Adjusting biaxial strain in the (111) plane to obtain a given density for ZrNi5 (F-43m)

Calculations with PBE, run in VASP 6.6.1, are used to locate the biaxial strain in the (111) plane at which the density of ZrNi5 (F-43m) comes to 8.73 g/cm³, with a tolerance of 0.01 g/cm³. Calculations are available at -2.4, -1.6, -0.8 and 0 % and at no other settings.

Starting at 0 % gives a value of 8.48 g/cm³. With the current result too low, the next step follows from the fact that stretching a crystal usually lowers its density. That step is -0.8 %, and its value is 8.56 g/cm³. A straight line through the last two runs reaches the target at about -2.50 %. The nearest available setting is -2.4 %, which gives 8.73 g/cm³. With this result inside the tolerance, the search stops here, having taken three runs.

The complete sequence of runs, as carried out, is summarised in the following table.

| strain (%) | density (g/cm³) |
|---|---|
| 0 | 8.48 |
| -0.8 | 8.56 |
| -2.4 | 8.73 |